The question is which pressure brings the Young's modulus of ZrO2 (P2_1/c) to 252.64 GPa within 1.00 GPa. It is answered by runs with PBEsol in VASP. Results can be obtained at 0, 3, 6 and 12 GPa only.

A first calculation at 6 GPa yields 245.26 GPa.
The result lies below the target. The direction is not yet known from a single run. A second run at 12 GPa gives 253.28 GPa.
This meets the target of 252.64 GPa. The search took two runs.